# Matching a wanted density within a set of crystals that contain yttrium

We looked for a crystal with a density of 4.71 g/cm³, within 0.10 g/cm³, among 14 crystals that contain yttrium. Each candidate was calculated in turn with PBE in VASP. Before the search, the mean atomic mass of every candidate was available. These values are listed in the table that follows.

```json
[
  {"candidate": "KYPt2As2 (Pmm2)", "mean atomic mass (u)": 111.33},
  {"candidate": "Y2ScInN4 (Cmme)", "mean atomic mass (u)": 49.20},
  {"candidate": "Y2Sc3N5 (C2/m)", "mean atomic mass (u)": 38.27},
  {"candidate": "YTe (rock salt)", "mean atomic mass (u)": 108.25},
  {"candidate": "YSc6GaN8 (Pmm2)", "mean atomic mass (u)": 33.78},
  {"candidate": "CsYZr2O6 (P4/mmm)", "mean atomic mass (u)": 50.03},
  {"candidate": "Y3Sc2InN6 (Cm)", "mean atomic mass (u)": 46.29},
  {"candidate": "LaYRu4Sb4 (C2/m)", "mean atomic mass (u)": 111.91},
  {"candidate": "YCo6Ge6 (P6/mmm)", "mean atomic mass (u)": 67.56},
  {"candidate": "YSe (rock salt)", "mean atomic mass (u)": 83.94},
  {"candidate": "YAl3Te4 (I422)", "mean atomic mass (u)": 85.03},
  {"candidate": "Y2GaH9 (P-3m1)", "mean atomic mass (u)": 21.38},
  {"candidate": "LaYGa2O6 (P4/mmm)", "mean atomic mass (u)": 46.33},
  {"candidate": "Y2InN3 (Immm)", "mean atomic mass (u)": 55.78}
]
```

Previous results had indicated that, among crystals that contain yttrium, a higher mean atomic mass usually meant a higher density, and candidates were chosen with this in view.

Starting with LaYRu4Sb4, the calculation gave 8.53 g/cm³. Since the result was too high, the search moved to Y2Sc3N5, a crystal with a lower mean atomic mass of 38.27 u. Its value was 4.95 g/cm³. A straight line through the two most recent results met the target at a mean atomic mass of about 33.33 u. Since YSc6GaN8 came nearest with 33.78 u, it was taken next and gave 4.77 g/cm³. This met the target: YSc6GaN8 gave 4.77 g/cm³, and no further candidates were needed.